The search covers 12 crystals that contain tungsten. Density is calculated successively with PBE in Quantum ESPRESSO until a value within 0.40 g/cm³ of 7.74 g/cm³ is found.

Mean atomic mass is already known for each candidate:

| candidate | mean atomic mass (u) |
|---|---|
| HfWSi (Ima2) | 130.1 |
| TaW2Mo2 (I4/mmm) | 148.1 |
| LiInW2O8 (P2) | 51.5 |
| WSi2 (P6_422) | 80.0 |
| WMo3N4 (P-3m1) | 66.0 |
| W2MoSi6 (Immm) | 70.2 |
| NbCr2WN2 (P4mm) | 68.1 |
| RbSrLaWO6 (F-43m) | 59.2 |
| W3Si5Ge (Cm) | 85.0 |
| CaMgWMoO8 (I-4) | 39.3 |
| CoAgW2 (Pmmm) | 133.6 |
| RbWN2F (P4/mmm) | 63.3 |

Among crystals that contain tungsten, a higher mean atomic mass has mostly gone with a higher density in earlier results, and the search uses this.

First calculated: LiInW2O8, with a density of 7.12 g/cm³. Too low. Next candidate with a higher mean atomic mass: RbWN2F (63.3 u), result 7.49 g/cm³. This is the crystal being searched for, and the search ends.